The aim is to find the biaxial strain in the (001) plane at which PtS (P4_2/mmc) has a volume per atom of 18.0 Å³, to within 0.1 Å³. Calculations were carried out with r2SCAN in VASP 6.6.1. Results can be obtained at -4.5, -3, -1.5 and 0 %, but not at intermediate or further settings.

The first run, at 0 %, gives 18.7 Å³. The result up to this point is too high. Given that stretching a crystal usually gives it more volume, the setting -3 % is taken next, and it gives 18.0 Å³. This agrees with the target of 18.0 Å³ within the tolerance, and the search ends after two runs.